The aim is to find the biaxial strain in the (001) plane at which the density of Si4GeSnC4 (Imm2) reaches 4.460 g/cm³, within 0.007 g/cm³. This is determined by calculations with GFN1-xTB in tblite. The set of admissible settings is restricted to -1, 0, +1 and +2 %.

An initial calculation at +1 % yields 4.369 g/cm³. The present value is too low. As stretching a crystal usually lowers its density, the appropriate next setting is 0 %. The calculation at this setting gives 4.414 g/cm³. A linear estimate based on the last two results places the target near −1.0 %. The run is made at the closest available setting, −1 %, and yields 4.459 g/cm³. This value agrees with the target of 4.460 g/cm³ within the tolerance, so no further run is required.